### Finding the pressure that gives Ge7Pb (P3m1) a target density

For Ge7Pb (P3m1), the pressure is varied until the density reaches 6.180 g/cm³ within 0.020 g/cm³. All runs use PBEsol in the unnamed code. The workflow accepts 0, 1, 2, 3 and 4 GPa as settings and no others.

The search starts at 3 GPa, where the result is 6.267 g/cm³. The result is too high, and because pressure raises the density, the search moves to 2 GPa. This run gives 6.177 g/cm³.

This is within the tolerance of the target, and the search ends after two runs. Interpolation between the runs places the exact value of 6.180 g/cm³ at about 2.03 GPa.